## Crystals that contain tin: selection by transverse speed of sound

Calculations with MACE-MPA-0 in MACE, made for one candidate at a time, are used to identify which of 10 crystals that contain tin has a transverse speed of sound of 2.336 km/s, within 0.060 km/s.

Values of the mean nearest-neighbour distance, taken from earlier calculations, are shown for every candidate in the table.

| candidate | structure | mean nearest-neighbour distance (Å) |
|---|---|---|
| Cd4SiSnO8 | P2/m | 2.06 |
| In2CuSn2 | C2/c | 2.77 |
| HfSiGeSnO8 | Cmmm | 1.88 |
| MgSnN2 | P3m1 | 2.07 |
| Ge5Sn2C | P3m1 | 2.40 |
| CePdSn | half-Heusler | 2.93 |
| GaCuSiSnO6 | R3 | 1.89 |
| MgSnPbSe3 | P3m1 | 2.93 |
| LaSn3 | Cu3Au type | 3.39 |
| GeSnS2 | R-3m | 2.79 |

Guided by earlier results for crystals that contain tin, in which a larger mean nearest-neighbour distance mostly came with a lower transverse speed of sound, the search picks its candidates accordingly. As a starting point, MgSnN2 is calculated, giving a transverse speed of sound of 3.302 km/s. Because the last result is too high, In2CuSn2 is chosen next for its larger mean nearest-neighbour distance, 2.77 Å. It yields 1.206 km/s. From a straight line through the two latest points, a mean nearest-neighbour distance of about 2.39 Å is expected to meet the target. Next comes Ge5Sn2C, whose mean nearest-neighbour distance of 2.40 Å is the closest available, with a result of 2.374 km/s. The result matches the target of 2.336 km/s within the tolerance, so this is the crystal that was looked for.